Here we search for the pressure that gives Ti (bcc) a density of 5.358 g/cm³, within 0.070 g/cm³, using PBEsol in VASP. The choice is limited to 0, 5, 10 and 20 GPa, the only settings at which runs can be made.

At 0 GPa, the first result is 4.835 g/cm³. So far the result is too low. We know that pressure raises the density, so we move to 10 GPa and get 5.228 g/cm³.

The step helped but was too short. Continuing to 20 GPa gives 5.574 g/cm³. Here the search ends without a match. The results for 10 GPa and 20 GPa bracket 5.358 g/cm³, but neither is close enough. The best available is 10 GPa, giving 5.228 g/cm³. Straight-line interpolation puts the target at about 13.8 GPa.